At which pressure does the lattice parameter c of LaScAl2O6 (P4/mmm) reach 7.3230 Å, to within 0.0100 Å? Calculations with PET-MAD-S 1.6 in UPET can answer that. The search is confined to 0, 5, 10 and 20 GPa, as these are the only settings at which runs can be made.

To begin with, a calculation at 0 GPa yields 7.4033 Å.

It is well established that pressure usually shortens the lattice parameters. Given that the current value is too high, 10 GPa is the natural next choice, and it yields 7.2882 Å.

A straight line through the last two runs reaches the target at about 7.0 GPa. The nearest available setting is 5 GPa, which gives 7.3430 Å.

Here the search comes up empty. Results for the neighbouring settings 5 GPa and 10 GPa enclose the target of 7.3230 Å, but both miss the tolerance. Closest is 5 GPa, at 7.3430 Å, and a straight line between the two results meets the target near 6.8 GPa.